The formation energy of crystals that contain tungsten and the search for a target value

Which of 15 crystals that contain tungsten has a formation energy of −1.9227 eV/atom, within 0.1000 eV/atom? To find out, the formation energy is calculated with rev-vdW-DF2 in VASP 6.6.1 for one candidate at a time. Earlier calculations provide the volume per atom of every candidate. These values are collected in the following table.

| candidate | structure | volume per atom (Å³) |
|---|---|---|
| NbWMo2Se8 | P-6m2 | 20.9 |
| W2Mo2Te5S3 | Pm | 22.5 |
| Ta2WSe4S2 | P3m1 | 21.3 |
| TaW3Se3S5 | Cm | 19.3 |
| CrWO6 | P2_1/m | 12.2 |
| W2Te3S | P3m1 | 23.3 |
| W3MoTe4Se4 | Cm | 23.3 |
| WBiI | P-6m2 | 25.5 |
| TiWO5 | Pmc2_1 | 15.1 |
| ZrWMoO8 | P3m1 | 16.3 |
| CuWSe4 | P2/m | 21.0 |
| Zr2V3W4Mo | Cmm2 | 16.0 |
| Nb2W2Te3Se5 | P3m1 | 23.0 |
| W2Mo2Te3Se5 | P3m1 | 22.3 |
| HfWTe3S | P-3m1 | 25.5 |

Earlier results for crystals that contain tungsten show that those with a larger volume per atom mostly have a higher formation energy. We use this to guide the choice among the candidates.

1. The first candidate is W3MoTe4Se4. Its formation energy is −0.3293 eV/atom.
2. The result lies above the target, and we therefore turn to a crystal with a smaller volume per atom: Zr2V3W4Mo, whose volume per atom is 16.0 Å³. It gives 0.0405 eV/atom.
3. With Zr2V3W4Mo the value moves away from the target, which shows that the volume per atom is not the only factor. We carry on with the search. Since the value is too high, we choose CrWO6, which has a smaller volume per atom of 12.2 Å³. The calculation yields −1.9204 eV/atom.

This crystal therefore meets the target of −1.9227 eV/atom within the tolerance, and the search ends after three runs.